# K2LuAgCl6 (Fm-3m): setting the volume per atom by pressure

The question is which pressure brings the volume per atom of K2LuAgCl6 (Fm-3m) to 28.565 Å³, within 0.200 Å³. Calculations with PET-OMat-S in UPET 0.3.1 answer it. Runs are possible only at 0, 1, 2 and 4 GPa.

The first run, at 0 GPa, gives 29.733 Å³. So far the result is too high. Since pressure lowers the volume per atom, the next setting is 2 GPa. It gave 27.833 Å³. The linear estimate from the last two runs is about 1.2 GPa. The closest setting on offer is 1 GPa. The result is 28.682 Å³. This is within the tolerance. The search ends.